**Search over the strain along [0001] under uniaxial stress for a target band gap of Zn3Cd2Se2S3 (R3m)**

Calculations with PBE0 in VASP 6.6.1 are used to find the strain along [0001] under uniaxial stress at which Zn3Cd2Se2S3 (R3m) has a band gap of 2.82 eV, to within 0.01 eV. The crystal structures had been relaxed beforehand with PBEsol. Calculations are available for 0, +0.8, +1.6 and +2.4 % only.

The first calculation, at 0 %, results in 2.97 eV. A value that is too high was obtained in the first run, which used the extreme setting. Only one side is therefore left, and +0.8 % is run next, giving 2.93 eV. The target is estimated at about +3.00 % by a straight line through the last two points. A run at +2.4 %, the nearest available setting, gives 2.82 eV. With this, the tolerance is satisfied. In total, three runs were made.

The runs are summarised in the following table, in the order in which they were carried out.

```json
[
  {"strain (%)": 0, "band gap (eV)": 2.97},
  {"strain (%)": 0.8, "band gap (eV)": 2.93},
  {"strain (%)": 2.4, "band gap (eV)": 2.82}
]
```